### The minimum direct gap of crystals that contain cadmium and a search for a set value

Among 10 crystals that contain cadmium, we look for one with a minimum direct gap of 2.9 eV, to within 0.1 eV. Candidates are calculated one after another with PBEsol0 in VASP. The crystal structures had been relaxed with PBEsol before these calculations.

The mean atomic mass of each candidate is already known and is listed below.

| candidate | mean atomic mass (u) |
|---|---|
| VCdAsO6 (P-1) | 37.14 |
| CdZnS2 (P-4m2) | 60.48 |
| VCdBiO6 (P-1) | 52.04 |
| Cd3HgTe3Se (R3m) | 124.95 |
| Zn2Cd2SeS3 (P3m1) | 66.34 |
| Cd4TeS3 (P-4m2) | 84.18 |
| ZnCdSe2 (P-4m2) | 83.93 |
| Sc2CdSnO6 (P-6m2) | 41.70 |
| ZnCd2Te3 (I-4m2) | 112.17 |
| BeCdSeS (R3m) | 58.11 |

Earlier results hold a useful trend for crystals that contain cadmium. Their minimum direct gaps mostly fall as their mean atomic masses rise, so a higher mean atomic mass points to a smaller minimum direct gap, and this guides the choice.

We start with Zn2Cd2SeS3 and obtain 2.4 eV. This is too low, so the next candidate has a lower mean atomic mass: VCdBiO6, at 52.04 u. It gives 2.9 eV. This crystal is the one sought, and the search ends.